Goal: among 12 crystals of space group I-4, one with a refractive index of 1.854, within 0.040. The refractive index is calculated per candidate with PBEsol in VASP 6.6.1. Previous calculations provide the minimum direct gap of each candidate. The table lists them.

\begin{tabular}{lr}
\hline
candidate & minimum direct gap (eV) \\
\hline
YV2AlO8 & 2.06 \\
ZnSO4 & 5.18 \\
K2BaGeO4 & 2.98 \\
YV2InO8 & 2.04 \\
YV2GaO8 & 1.84 \\
AlAsO4 & 4.38 \\
AlAgSiS4 & 3.01 \\
SnSiO4 & 3.50 \\
ZrSnS4 & 1.51 \\
LiSnBO4 & 3.09 \\
Zr2GeSnO8 & 3.57 \\
BBiO4 & 1.31 \\
\hline
\end{tabular}

Within crystals of space group I-4, earlier results show that the refractive index is mostly lower when the minimum direct gap is larger. Candidates are chosen with this in mind.

For AlAgSiS4, the first candidate, the calculation gives 2.387. The value is too high. ZnSO4, with a larger minimum direct gap of 5.18 eV, comes next and gives 1.553. The last two results, joined by a straight line, point to a minimum direct gap near 4.40 eV. Running AlAsO4, whose minimum direct gap of 4.38 eV is the nearest among those left, gives 1.562. Since the value is below the target, the next choice is SnSiO4, whose minimum direct gap is smaller at 3.50 eV. The result is 1.622. This is too low, so the next candidate has a smaller minimum direct gap: LiSnBO4, with 3.09 eV. It gives 1.855. This crystal meets the target of 1.854, and the search stops here.